### Exercise: the biaxial strain in the (001) plane that gives Al2GaInO6 (Cm) a chosen band gap

The band gap of Al2GaInO6 (Cm) is to reach 1.959 eV, within 0.007 eV, by a suitable choice of biaxial strain in the (001) plane. Calculations with PBE in VASP find it. Runs are possible only at -0.5, 0, +0.5 and +1 %.

Run 1, at 0 %, gives 1.944 eV. One run below the target fixes no direction, so a second is made at +1 %, giving 1.876 eV. Moving this way made things worse. A run at -0.5 %, on the other side, gives 1.979 eV. The target 1.959 eV falls between the results for the adjacent settings -0.5 % and 0 %, and neither lies within the tolerance. The closest result is 1.944 eV, for 0 %. A linear estimate gives about -0.21 %.